We are looking for a minimum optical phonon frequency of 171 cm⁻¹, within 5 cm⁻¹, among 11 crystals of space group R3m. The minimum optical phonon frequency is calculated for one crystal at a time, with MACE-MPA-0 in MACE 0.3.16.

The table below lists the volume per atom of each candidate, known from earlier calculations.

```
candidate,volume per atom (Å³)
TaMnB4,8.80
NiCu2Pt,12.93
MgAl3GaCdO8,10.55
Co3Ag3Sn2,16.40
InBiSbAs,28.31
Ta2Nb2VC5,10.90
Al2B3As5,17.61
GaInAsN,19.49
YInSeO,23.46
Sn4SeS7,24.33
HgZnTe2,33.31
```

This trend holds for crystals of space group R3m in earlier results: a larger volume per atom mostly comes with a lower minimum optical phonon frequency. It helps us decide which candidate to try.

As a first try we take Co3Ag3Sn2. The calculated minimum optical phonon frequency is 28 cm⁻¹. Being below the target, the result points to a smaller volume per atom. For TaMnB4 (volume per atom 8.80 Å³), the calculation gave 172 cm⁻¹. That matches the target of 171 cm⁻¹, so the search ends with this crystal.